# Finding the biaxial strain in the (001) plane that gives Ti2ZnPd (P4/mmm) a chosen mean nearest-neighbour distance

To find the biaxial strain in the (001) plane at which Ti2ZnPd (P4/mmm) has a mean nearest-neighbour distance of 2.6924 Å within 0.0010 Å, runs at several settings are calculated with AM05 in VASP. Calculations are available only at -3, -2, -1 and 0 %.

At 0 %, the first calculation gives 2.6948 Å. The value found up to this point is too high. Stretching a crystal usually moves its atoms apart, so the search moves to −2 %, where the result is 2.6858 Å. The last two runs, joined by a straight line, point to about −0.5 %. The nearest setting on offer is −1 %. It gives 2.6897 Å. No available setting meets the target of 2.6924 Å. Its value lies between the results for the neighbouring settings −1 % and 0 %, but both miss the tolerance. The nearest is 0 %, at 2.6948 Å, and a linear interpolation places the target at about −0.5 %.